Among 14 crystals of space group Pmn2_1, the task is to find a crystal whose maximum zone-centre phonon frequency without LO shift is 279 cm⁻¹ to within 20 cm⁻¹. The maximum zone-centre phonon frequency without LO shift is calculated with PET-OMat-S, in UPET 0.3.1, candidate by candidate.

Each candidate's mean atomic mass is known in advance:

```
candidate  mean atomic mass (u)
NiPdSi2                    55.3
HgGeB2C                    61.4
CuAgAs2S2                  64.2
NiAuGe2                   100.2
Al2CoCu                    44.1
TiFeB2                     31.3
ZrHfAs4                    94.9
NiCuAgSn                   87.2
TiTaSiGe                   82.4
Pd2SiGe                    78.4
ScNbGe2                    70.8
TiIrGe2                    96.3
InNi2Bi                   110.3
TiNiSiGe                   51.8
```

Among crystals of space group Pmn2_1, a higher mean atomic mass has mostly gone with a lower maximum zone-centre phonon frequency without LO shift in earlier results. The choice follows this.

The first candidate is CuAgAs2S2, with a maximum zone-centre phonon frequency without LO shift of 370 cm⁻¹.

Too high, so the search moves to a higher mean atomic mass and takes ScNbGe2, with 70.8 u. The result is 271 cm⁻¹.

The result is close enough to the target, and the search among crystals stops here.